### Locating a crystal with a chosen elastic constant C44 among crystals with the antifluorite structure

The question is which of 12 crystals with the antifluorite structure has an elastic constant C44 of 57 GPa, within 2 GPa. We calculate the elastic constant C44 for one candidate at a time, with MACE-MPA-0 in MACE.

For each candidate, the mean nearest-neighbour distance is known from previous calculations, as listed here.

```
candidate  mean nearest-neighbour distance (Å)
Rh2Bi                                     2.68
Rh2P                                      2.39
Al2Pt                                     2.57
Rh2As                                     2.47
Pt2Si                                     2.48
Al2Ni                                     2.46
Cd2Pt                                     2.79
Al2Cu                                     2.51
Mg2Sn                                     2.93
Al2Au                                     2.62
Co2P                                      2.23
Rh2Sb                                     2.61
```

Previous results for crystals with the antifluorite structure suggest a rule we can use here: a larger mean nearest-neighbour distance mostly comes with a lower elastic constant C44. We pick candidates accordingly. For Al2Pt, the first candidate, the elastic constant C44 is 46 GPa. We are below the target and go to a smaller mean nearest-neighbour distance: the calculation for Rh2As, with a mean nearest-neighbour distance of 2.47 Å, yields 65 GPa. From a linear estimate through the two most recent results, the target should lie at a mean nearest-neighbour distance of about 2.51 Å. The next candidate is Al2Cu, with 2.51 Å, and it gives 56 GPa. That meets the target of 57 GPa, so the search stops with this crystal.